This section concerns the pressure needed for the volume per atom of Hf3NbO8 (Pm-3m) to reach 10.76 Å³, within a tolerance of 0.01 Å³. I ran MACE-MPA-0 calculations in MACE at successive settings. Calculations can be carried out only at the following settings: 0, 1.5, 3 and 4.5 GPa.

I began at 0 GPa and obtained 10.82 Å³. It is known that pressure lowers the volume per atom. As my value so far was too high, I moved to 3 GPa, where the calculation gave 10.71 Å³.

A linear estimate from the last two runs places the target near 1.6 GPa. I therefore ran at 1.5 GPa, the closest setting available, and obtained 10.76 Å³. The result agrees with the target within the tolerance, and the search was complete after three runs.